This part of the report searches for the biaxial strain in the (001) plane that gives YNiSb (half-Heusler) a mean nearest-neighbour distance of 2.6557 Å, within 0.0020 Å, based on calculations with LDA in CP2K. Only the settings -3.6, -2.4, -1.2 and 0 % were available for the runs.

I started with a run at 0 %, which gives 2.6877 Å. Physics gives a clear hint here: stretching a crystal usually moves its atoms apart. With the value too high, the next setting to try was -2.4 %, and it produced 2.6561 Å. As this falls within the allowed deviation from 2.6557 Å, the search stopped here, having taken two runs in total.